## Searching films that contain phosphorus for a target work function

The task is to find, among 13 films that contain phosphorus, a crystal with a work function of 5.7 eV, to within 0.1 eV. Each candidate is calculated separately with LDA in VASP 6.6.1.

Previous calculations provide the mean nearest-neighbour distance of each candidate. The table lists them.

```
candidate	crystal structure	film	mean nearest-neighbour distance (Å)
MnNiP(010)	Pnma	3.4 Å	2.217
W4SbP3(100)	–	11 Å, Sb at the surface	2.493
MoP(11-20)	WC type	8.0 Å	2.391
TaNbAsP(100)	Imm2	8.3 Å	2.471
GaBP2(11-20)	R3m	5.2 Å	1.994
B3SbAsP(11-20)	P3m1	5.1 Å	1.990
W4P3C(100)	–	11 Å, C at the surface	2.322
WP2(010)	Cmc2_1	5.5 Å	2.293
Ga2SbP(11-20)	R3m	6.1 Å	2.402
Mo3AsP2(10-10)	–	8 Å, As at the surface	2.380
GaP(0001)	R-3m	12.6 Å	2.301
Os2P2NCl(010)	Pc	11.2 Å	2.048
BP(110)	zinc blende	4.8 Å	1.910
```

Earlier results for films that contain phosphorus show that those with a larger mean nearest-neighbour distance mostly have a smaller work function. This guides the choice of the next candidate. The search begins with GaBP2(11-20), which gives 5.3 eV. The value is too low. BP(110), with a smaller mean nearest-neighbour distance of 1.910 Å, comes next and gives 6.0 eV. The last two results, joined by a straight line, point to a mean nearest-neighbour distance near 1.946 Å. Running B3SbAsP(11-20), whose mean nearest-neighbour distance of 1.990 Å is the nearest among those left, gives 5.7 eV. This crystal is the one that was looked for, and the search ends.